# Which of the films that contain nickel meets the maximum atomic spin moment requirement

Which of 10 films that contain nickel has a maximum atomic spin moment of 0.94 μB, within 0.10 μB? To answer this, the maximum atomic spin moment is calculated with PBEsol in Quantum ESPRESSO 7.5 for one candidate after another.

The table below lists the density of states near the Fermi level of every candidate, taken from earlier calculations.

\begin{tabular}{lrrr}
\hline
candidate & crystal structure & film & DOS within 0.2 eV of the Fermi level (states/eV per atom) \\
\hline
FeCo2NiB2(110) & Fmm2 & 3.6 Å & 0.973 \\
Mn2FeNi(110) & P4mm & 3.5 Å & 0.892 \\
MnFe2Ni9(0001) & P-3m1 & 18.2 Å & 0.829 \\
NiCuRu(010) & Imm2 & 5.4 Å & 1.314 \\
Ni2Pt(10-11) & P-3m1 & 4.3 Å & 1.777 \\
MnCoNi2B2(110) & Fmm2 & 7.2 Å & 0.740 \\
MnNi(110) & CsCl type & 8.1 Å & 0.634 \\
NiPdPt(0001) & – & 13 Å, Pd at the surface & 1.595 \\
Ni3AuPd(100) & – & 7 Å, Au at the surface & 1.663 \\
Fe4Ni(010) & Fmmm & 3.9 Å & 1.177 \\
\hline
\end{tabular}

The selection is guided by a trend seen in earlier results for films that contain nickel: a higher density of states near the Fermi level mostly comes with a smaller maximum atomic spin moment.

1. Starting with MnNi(110), the calculated maximum atomic spin moment is 3.52 μB.
2. This is too high, so the next candidate has a higher density of states near the Fermi level: NiPdPt(0001), whose density of states near the Fermi level is 1.595 states/eV per atom. It gives 0.97 μB.

That value is close enough to 0.94 μB, so this crystal is the one sought, found after two runs.